My question here is simple: what strain along [11-20] under uniaxial stress brings the mean nearest-neighbour distance of HfTi2Nb2N5 (R3m) to 2.170 Å, give or take 0.001 Å? To find out, I ran SevenNet-0 calculations in SevenNet 0.13.0. The settings available to me were limited to -3, -2, -1 and 0 %.

My first run, at -2 %, gives 2.168 Å. So far the value was too low. It is well established that stretching a crystal usually moves its atoms apart, so the next setting to try was 0 %, and it gave 2.174 Å. A straight line through the last two runs reaches the target at about -1.3 %. The nearest setting available is -1 %, and it gives 2.171 Å. This falls within the tolerance, and I stopped there.